### Required thickness of a film with (001) faces for a target band gap in MgO (rock salt)

Task: find the thickness of a film with (001) faces at which the band gap of MgO (rock salt) reaches 3.729 eV, within 0.009 eV. Calculations use LDA in VASP 6.6.1. Runs are possible at 6.2, 8.3, 10.4 and 12.5 Å only.

The first run is at 12.5 Å. It gives 3.799 eV. Too high on the first run, which used an end setting. The remaining settings all lie on one side. Next: 8.3 Å. Result: 3.723 eV. That meets the target of 3.729 eV within the tolerance. No further runs are needed.